Which of 13 films with (11-20) faces has a surface energy of 0.557 J/m², within 0.100 J/m²? You calculate the surface energy for one candidate at a time with PBEsol in Quantum ESPRESSO. For each candidate we already know the mean nearest-neighbour distance from previous calculations, as the table shows.

| candidate | crystal structure | film | mean nearest-neighbour distance (Å) |
|---|---|---|---|
| LaOF(11-20) | R-3m | 8.0 Å | 2.35 |
| Cd3HgTe3Se(11-20) | R3m | 9.1 Å | 2.71 |
| TiNbN2(11-20) | P-6m2 | 4.4 Å | 2.03 |
| Nb4C3(11-20) | R3m | 4.7 Å | 2.06 |
| Al4C3(11-20) | R-3m | 5.0 Å | 1.95 |
| TiSiC2(11-20) | P6_3mc | 8.1 Å | 1.88 |
| LaNi2Si(11-20) | R-3m | 6.0 Å | 2.43 |
| BiP(11-20) | R3m | 12.2 Å | 2.68 |
| TaNbC2(11-20) | R-3m | 7.9 Å | 2.14 |
| ZrSiC2(11-20) | P6_3mc | 8.2 Å | 1.92 |
| MgSe(11-20) | wurtzite | 4.2 Å | 2.50 |
| MgCdSe2(11-20) | R3m | 4.3 Å | 2.52 |
| In2CS(11-20) | R3m | 3.8 Å | 2.20 |

Past results for films with (11-20) faces guide the search. In these crystals a larger mean nearest-neighbour distance mostly means a lower surface energy. For Cd3HgTe3Se(11-20), the first candidate, you obtain 0.228 J/m². The result lies below the target. You move to a smaller mean nearest-neighbour distance and pick BiP(11-20) (2.68 Å), which yields 0.550 J/m². That matches the target of 0.557 J/m², and the search ends after two runs.